Using ABINIT with PBE, I looked for the biaxial strain in the (0001) plane at which the volume per atom of NaLiS2 (P6_3/mmc) came to 20.52 Å³, allowing a deviation of 0.04 Å³. The calculations could only be run at 0, +0.75, +1.5 and +2.25 %.

Starting at +2.25 %, I got 20.75 Å³. Since stretching a crystal usually gives it more volume and the current value was too high, the next run went to +1.5 %. That run gave 20.51 Å³. With that run inside the tolerance, the search was complete after two runs. By interpolation between the runs, the value of exactly 20.52 Å³ corresponded to roughly +1.531 %.